Among 11 crystals of four elements, I searched for one with a band gap of 1.644 eV, within 0.200 eV. The calculations used HSE06 in VASP, one candidate per run. The structures were not relaxed with the method used here. That step was done with PBEsol.

The candidates and their known mean atomic mass:

```
candidate           mean atomic mass (u)
Al5InAs2P4 (Cm)                       44
ScTaPb2O6 (Amm2)                      74
Si2Ge4SnPb (P3m1)                     84
SrTi2PbO6 (Amm2)                      49
MgTiBi2S6 (R3)                        68
LaYAl2O6 (P4/mmm)                     38
CaSn3Pb2O9 (P4mm)                     64
Ti2SnPb3O9 (Cm)                       65
MgSnSeS (R3m)                         64
Rb2CuBiCl6 (Fm-3m)                    66
GaInSbN (Pmm2)                        80
```

Earlier results tell us something about crystals of four elements. When the mean atomic mass is higher, the band gap is mostly smaller. I relied on that.

Al5InAs2P4 came first. Its band gap is 2.462 eV. The result is above the target. I moved to a crystal with a higher mean atomic mass, SrTi2PbO6 with 49 u. It comes out at 3.493 eV. With SrTi2PbO6, the rule of thumb failed. Other factors besides mean atomic mass matter here. We are above the target and go to a higher mean atomic mass: the calculation for Rb2CuBiCl6, with a mean atomic mass of 66 u, yields 2.004 eV. A straight line through the last two points suggests a mean atomic mass of about 70 u. So I took MgTiBi2S6, at 68 u, the closest remaining match. That gives 1.547 eV. That matches the target of 1.644 eV. The search ends with this crystal, after four runs.